This search asks at which share of In replaced by Sn the volume per atom of Sc3InB (Pm-3m) reaches 20.252 Å³, within 0.030 Å³. SevenNet-0 calculations in SevenNet answer it. For this question, the data set offers runs at 0, 33.3, 66.7 and 100 % and nowhere else.

The search begins at 33.3 %, which gives 20.621 Å³. That is too high, and one run does not show which way to go, so a second run follows at 0 %. It gives 20.799 Å³. The last step goes the wrong way, so the next run moves to the other side, at 66.7 %. It gives 20.429 Å³. Drawing a straight line through the last two results, we expect the target at about 99 %. The run at 100 %, the nearest option, yields 20.233 Å³. This lies within the tolerance, so the search stops.